Calculations in VASP 6.6.1 with PBE are used here. They should find the pressure at which YSc4Al2N7 (R3m) reaches a lattice parameter c of 53.24 Å, within 0.06 Å. Each run must use one of the listed settings. These are 0, 4, 8, 12 and 16 GPa.

The first run, at 0 GPa, gives 53.88 Å.

Our value is too high. Because pressure usually shortens the lattice parameters, the search moves toward 8 GPa. That run gives 53.24 Å.

This is within the tolerance. The search ends.